### Matching a set density within crystals that contain magnesium

Which of the 11 crystals that contain magnesium reaches a density of 6.345 g/cm³, within 0.100 g/cm³, follows from calculations with PET-OMat-S in UPET, run for one candidate at a time. The candidates and their known mean atomic masses are as follows.

```
candidate,mean atomic mass (u)
Y2MgP2Br2 (R3m),60.6
Mg2SnO4 (Pbam),33.0
MgPb2TeO6 (P4/mmm),66.2
MgCu2Ge (Heusler),56.0
Mg2NCl (R-3m),24.5
Mg2Hg2TeSe2S (Pm),95.9
BaCaMg4P4 (P2/m),39.9
Mg2Pb4SeS5 (P3m1),93.1
Mg2Zn2SeS3 (P3m1),44.3
CeMgPd (P-62m),90.3
MgMn2Al4Ni (Pmmm),37.6
```

The search relies on a trend from earlier results for crystals that contain magnesium: where the mean atomic mass is higher, the density is mostly higher as well. The search starts with MgPb2TeO6, whose density comes out at 8.180 g/cm³. Since the value lies above the target, the search picks BaCaMg4P4, whose mean atomic mass of 39.9 u is lower. It gives 2.788 g/cm³. The last two results, joined by a straight line, point to a mean atomic mass of about 57.2 u. MgCu2Ge (56.0 u) lies nearest and gives 6.403 g/cm³. The search ends here, after three runs, with this crystal as the answer.